The goal is a transverse strain of −0.71 % for Si2SnO6 (C2), within 0.06 %. We change the strain along [100] under uniaxial stress and calculate the transverse strain with rigid-ion Morse, using LAMMPS 22 Jul 2025. The available settings are -3, -1.5, +1.5 and +3 %. No other values can be used.

At −3 %, the first run gives 0.59 %. So far the result is too high. We use a known fact here: a crystal that is stretched in one direction usually shrinks across it. This points to +1.5 %, which gives −0.34 %.

A straight line through the last two points crosses the target near +3.3 %. The closest setting we can run is +3 %. It gives −0.67 %. This is within the tolerance, so the search ends.